Question: which of 15 crystals that contain aluminium has a formation energy of −2.69 eV/atom, within 0.10 eV/atom? The formation energy is calculated for one candidate at a time, with PBE in Quantum ESPRESSO 7.5.

The table below gives the volume per atom of the candidates as found in earlier calculations.

\begin{tabular}{lr}
\hline
candidate & volume per atom (Å³) \\
\hline
La3TiAl2O9 (P4/mmm) & 11.59 \\
Al3Ga3SbN5 (P3m1) & 13.78 \\
Al2In5As3P4 (R3m) & 25.97 \\
SrAl2SnO6 (R32) & 10.79 \\
Ga3AlN4 (P3m1) & 11.49 \\
Y2ScAlO6 (P-6m2) & 12.90 \\
Sc2Al3GaIn2O12 (R3) & 10.54 \\
Al3Cu5 (P2/m) & 12.89 \\
AlIn3 (P-6m2) & 24.83 \\
LaScAlBiO6 (R3) & 13.40 \\
TaAl2Ni (I4/mmm) & 14.85 \\
AlGa2In3As6 (P31m) & 26.59 \\
Al8Ag2PtRu (C2) & 16.77 \\
Zr2Al3Tl3 (P-4m2) & 21.09 \\
YSc2Al2N5 (Cm) & 11.10 \\
\hline
\end{tabular}

Guide for the choice: in earlier results for crystals that contain aluminium, volume per atom and formation energy mostly rise together. Run 1 is Y2ScAlO6. Result: −3.39 eV/atom. To bring the value up, Al8Ag2PtRu is chosen (volume per atom 16.77 Å³, larger). Result: −0.23 eV/atom. The last two results, joined by a straight line, point to a volume per atom of about 13.76 Å³. Taking Al3Ga3SbN5, at 13.78 Å³, gives −0.62 eV/atom. Since the value is too high, a crystal with a smaller volume per atom is chosen next. This is LaScAlBiO6, with 13.40 Å³, and it gives −2.64 eV/atom. That matches. Search done after four runs.